Selecting from crystals of space group Cmm2 that contain cobalt by mean nearest-neighbour distance

The goal is a mean nearest-neighbour distance of 2.4484 Å, within 0.0020 Å. We test 10 crystals of space group Cmm2 that contain cobalt one by one, using PBE in VASP. The known mean atomic masses of the candidates are as follows.

| candidate | mean atomic mass (u) |
|---|---|
| Co7Cu | 59.51 |
| MnCo7 | 58.43 |
| Co7Ru | 64.20 |
| FeCo7 | 58.55 |
| MnFeCo2 | 57.16 |
| MnFe2Co8Ni | 58.07 |
| MnFe4Co3 | 56.89 |
| Zn4CoCuHg4 | 118.64 |
| Fe8Co5Pd3 | 66.29 |
| MnCoF4 | 31.64 |

This trend holds for crystals of space group Cmm2 that contain cobalt in earlier results: a higher mean atomic mass mostly means a larger mean nearest-neighbour distance. It guides the next choice. First, Co7Ru: the mean nearest-neighbour distance is 2.4791 Å. This is too high, so a crystal with a lower mean atomic mass is next: Co7Cu, with 59.51 u. It gives 2.4726 Å. Since the value is too high, we try MnFe4Co3. Its mean atomic mass of 56.89 u is lower. The result is 2.4485 Å. The tolerance is met. The search is complete after three runs.